Here we search for a change in volume per atom of 0.59 %, within 0.10 %, among 14 tin-doped crystals. Candidates are calculated one at a time with r2SCAN+D3(BJ) in the unnamed code.

Earlier calculations give the distance to the site's neighbours of each candidate, listed in the table below.

```
candidate	crystal structure	defect	mean distance to neighbours (Å)
GeS2	P4_2/nmc	Sn-doped, cell of 24 atoms	2.3948
MoSe2	P6_3/mmc	Sn-doped, cell of 24 atoms	2.6641
Al3CuP2Se2	P-4m2	Sn-doped, cell of 32 atoms	2.5619
AlCuSe2	I-42d	Sn-doped, cell of 32 atoms	2.5791
Bi3Te2S	P-3m1	Sn-doped, cell of 36 atoms	3.1220
Nb3Si	Pm-3n	Sn-doped, cell of 32 atoms	2.9297
In3Te4	R-3m	Sn-doped, cell of 28 atoms	3.0628
GeO2	P4_2/mnm	Sn-doped, cell of 48 atoms	2.0081
TiAl2O5	Cmcm	Sn-doped, cell of 48 atoms	2.0315
ZnO	wurtzite	Sn-doped, cell of 36 atoms	2.1762
BP	wurtzite	Sn-doped, cell of 72 atoms	2.3270
InS	Pnnm	Sn-doped, cell of 32 atoms	2.6782
LaAlO3	R-3c	Sn-doped, cell of 40 atoms	1.9986
KNbO3	Amm2	Sn-doped, cell of 40 atoms	2.0620
```

Earlier results for tin-doped crystals show that those with a larger distance to the site's neighbours mostly have a smaller change in volume per atom. We use this to guide the choice. We start with Sn-doped MoSe2. Its change in volume per atom is 3.95 %. The value is too high, so we choose Sn-doped Bi3Te2S, which has a larger distance to the site's neighbours of 3.1220 Å. The calculation gives −0.57 %. The last two results, joined by a straight line, point to a distance to the site's neighbours of about 3.0045 Å. Among those left, Sn-doped In3Te4 is closest at 3.0628 Å. It gives 0.56 %. This lies within the tolerance of the target, so we have found our crystal.